Target: a surface energy of 0.738 J/m², within 0.100 J/m². Candidates: 15 films with (10-10) faces. Method: PBE in VASP, one candidate at a time. The table lists the mean nearest-neighbour distance of each candidate from earlier calculations.

| candidate | crystal structure | film | mean nearest-neighbour distance (Å) |
|---|---|---|---|
| CuAuSb2(10-10) | P-3m1 | 7.5 Å | 2.662 |
| Cu5W(10-10) | P6_322 | 7.8 Å | 2.490 |
| Hf2NbN3(10-10) | P-3m1 | 5.5 Å | 2.068 |
| MgCd2Se3(10-10) | P6_3mc | 3.8 Å | 2.567 |
| Mg4PBr5(10-10) | P-62m | 6.8 Å | 2.543 |
| PbSnS2(10-10) | R-3m | 7.3 Å | 2.689 |
| Co2NiSi6(10-10) | P-3m1 | 6.6 Å | 2.292 |
| Ta2C(10-10) | CdI2 type | 5.4 Å | 2.126 |
| GaInN2(10-10) | R-3m | 5.5 Å | 1.984 |
| GaP(10-10) | wurtzite | 6.7 Å | 2.321 |
| Zn3Si2GeN6(10-10) | P31m | 9.4 Å | 1.792 |
| MnSb(10-10) | NiAs type | 14.2 Å | 2.722 |
| TaNbC2(10-10) | R-3m | 4.6 Å | 2.058 |
| RbC8(10-10) | P6/mmm | 12.9 Å | 1.630 |
| Ta2NbC3(10-10) | P-3m1 | 11.0 Å | 2.126 |

The choice follows a trend seen in earlier results for films with (10-10) faces. When the mean nearest-neighbour distance is larger, the surface energy is mostly lower.

First candidate: RbC8(10-10). Result: 2.364 J/m². This is too high. So a crystal with a larger mean nearest-neighbour distance is next: Hf2NbN3(10-10), with 2.068 Å. It gives 2.368 J/m². The result for Hf2NbN3(10-10) does not follow the rule of thumb. So mean nearest-neighbour distance does not explain everything. The search continues. Since the value is above the target, Cu5W(10-10) is chosen next for its larger mean nearest-neighbour distance of 2.490 Å. It yields 1.984 J/m². Above the target, so we move to a larger mean nearest-neighbour distance. MnSb(10-10) has 2.722 Å and gives 0.800 J/m². This is the one that was looked for. The search stops after four runs.